Among 12 crystals of space group Amm2, one with a formation energy of -1.1383 eV/atom is sought, within 0.1000 eV/atom. The candidates are calculated one by one with PBEsol in VASP. Each candidate has a known mean atomic mass. These values are listed here.

```
candidate	mean atomic mass (u)
Cr3Fe3Ge2	58.6
In5Ni3Sn3Sb	102.3
Fe4Ge7Sn	70.9
TaVSi4	57.4
NaAgCl2	50.4
ZrHfGe2O8	45.2
SiGe6Pb	83.9
Ni4CuAuSn2	91.6
GaIn3BiAs3	106.0
NaLiTa2O6	48.8
RbKCu2O4	39.5
AlIn3As3P	78.4
```

For crystals of space group Amm2, earlier data link mean atomic mass and formation energy. A higher mean atomic mass mostly comes with a higher formation energy. The search follows this link.

For In5Ni3Sn3Sb, the first candidate, the formation energy is -0.1090 eV/atom.

The last result is too high. A lower mean atomic mass should help, so AlIn3As3P (78.4 u) is calculated. It gives -0.2500 eV/atom.

The value exceeds the target. The search moves to a lower mean atomic mass. TaVSi4 has 57.4 u and gives -0.3710 eV/atom.

The result is above the target. The next candidate should have a lower mean atomic mass. That is RbKCu2O4, at 39.5 u, which gives -1.0495 eV/atom.

The search is complete after four runs. This crystal meets the target.